Finding the biaxial strain in the (001) plane that gives Hf2Nb2CN3 (Pm) a chosen density

For Hf2Nb2CN3 (Pm), the question is which biaxial strain in the (001) plane gives a density of 11.206 g/cm³ within 0.020 g/cm³. It is answered with PBEsol calculations, run in VASP. For this question the available settings are -0.75, 0, +0.75 and +1.5 %. No other values can be computed.

The result of the first run, at +0.75 %, is 11.043 g/cm³. It is known that stretching a crystal usually lowers its density. As the value obtained so far is too low, the search moves to 0 %, and the result there is 11.143 g/cm³. A linear estimate from the last two results places the target near −0.47 %, so the next run is at −0.75 %, the closest setting. It gives 11.244 g/cm³. No setting reaches the target of 11.206 g/cm³. The neighbouring settings −0.75 % and 0 % give results on either side of it, but neither lies within the tolerance. The closer of the two is −0.75 %, with 11.244 g/cm³. A straight line between the two results crosses the target at about −0.47 %.

The table below lists every run described above, in the order in which it was made.

| strain (%) | density (g/cm³) |
|---|---|
| 0.75 | 11.043 |
| 0 | 11.143 |
| −0.75 | 11.244 |